**Search for the pressure that gives YB2 (P6/mmm) a target density**

At which pressure does YB2 (P6/mmm) have a density of 5.395 g/cm³? A deviation of up to 0.020 g/cm³ is accepted. The search uses PBE calculations run in CP2K 2026.2. Only the settings 0, 4, 8 and 12 GPa are available for runs.

The first run is made at 0 GPa. It gives 5.051 g/cm³. The current value is too low. It is known that pressure raises the density. The next setting is chosen on that basis. The run uses 4 GPa. It gives 5.171 g/cm³. Drawing a straight line through the last two runs puts the target at about 11.5 GPa. The run is made at 12 GPa, as close as possible. It gives 5.390 g/cm³. The condition is fulfilled. No further runs are needed.